### A worked example: strain along [001] under uniaxial stress and the volume per atom of ZrTiO4 (Pmmm)

For ZrTiO4 (Pmmm), we look for the strain along [001] under uniaxial stress that gives a volume per atom of 11.894 Å³ (within 0.010 Å³). Calculations with r2SCAN in VASP will tell us. The answer must come from the settings we can actually run. Those are -1, 0, +1 and +2 %, and only those.

Our starting point is 0 %. There the value is 11.723 Å³.

We are too low at the moment. Recall that stretching a crystal usually gives it more volume. This points us to +2 %, which gives 11.899 Å³.

This is within the tolerance, and the search ends. In total we made two runs.

Between the runs, interpolation places exactly 11.894 Å³ near +1.94 %.